**Finding the pressure that gives Li2AlCuAs2 (R3m) a wanted mean nearest-neighbour distance**

Question: what pressure gives Li2AlCuAs2 (R3m) a mean nearest-neighbour distance of 2.4459 Å, within 0.0040 Å? Runs at several settings with PBEsol in GPAW 26.7.0 answer it. The available settings are 0, 2.5, 5 and 10 GPa. Runs at other values are not possible.

Starting at 2.5 GPa, the value comes out as 2.4217 Å.

The value so far is too low. Since pressure usually brings the atoms closer together, the next setting should lie on the side that corrects this, so the next run uses 0 GPa. It gives 2.4483 Å.

The result falls within the tolerance. No further runs are needed.

For exactly 2.4459 Å, interpolation between the runs suggests a setting of about 0.23 GPa.